### Choosing the pressure that gives SrMgH4 (Cmc2_1) a wanted lattice parameter b

The question here is at which pressure the lattice parameter b of SrMgH4 (Cmc2_1) reaches 13.05 Å, within 0.04 Å, and we answer it with PBE calculations in SIESTA 5.4.2. What we have to work with is a fixed set of settings, namely 0, 2, 4 and 6 GPa.

We start at 0 GPa, which gives 13.59 Å. What we have so far is too high. Physics helps here: pressure usually shortens the lattice parameters. Following that, the next setting is 2 GPa, and it gives 13.29 Å. A straight line through the last two runs reaches the target at about 3.6 GPa. The nearest setting we can use is 4 GPa, and it gives 13.05 Å. That meets the target. At 4 GPa we have 13.05 Å, and it took three runs to get there.

To keep track of everything, the table below collects every run described above, in the order it was made.

\begin{tabular}{lr}
\hline
pressure (GPa) & b (Å) \\
\hline
0 & 13.59 \\
2 & 13.29 \\
4 & 13.05 \\
\hline
\end{tabular}